This entry records the search for the biaxial strain in the (100) plane at which the in-plane stress of MgGeO3 (Cmcm) reaches 1.729 GPa, within 0.300 GPa. Each run is a CHGNet 0.3.0 calculation performed in the chgnet package. Calculations are available only at the following settings: -1, -0.5, +0.5 and +1 %.

The initial setting is -1 %, and the corresponding result is -3.477 GPa. So far the result is too low. It is known that more stretching needs more tensile stress. The search therefore moves to +0.5 %, which yields 1.623 GPa. The result is within the tolerance, so no further run is needed. In total, two runs were made.